# Finding the pressure that gave As2H2C9S2Cl2 (P-1) a set density

The question was at which pressure the density of As2H2C9S2Cl2 (P-1) came to 2.391 g/cm³, within 0.020 g/cm³. This was answered by r2SCAN+D3(BJ)-ATM calculations in the unnamed plane-wave code. We could run the calculations at 0, 0.5, 1 and 2 GPa, and at no other settings.

First run at 1 GPa: 2.570 g/cm³. The value so far was too high. Since pressure raises the density, the next run used 0.5 GPa, on the side this pointed to, and gave 2.492 g/cm³. A straight line through the last two runs reached the target at about -0.15 GPa. The nearest available setting was 0 GPa, which gave 2.390 g/cm³. This result was close enough to the target of 2.391 g/cm³, within the tolerance, and the search was finished.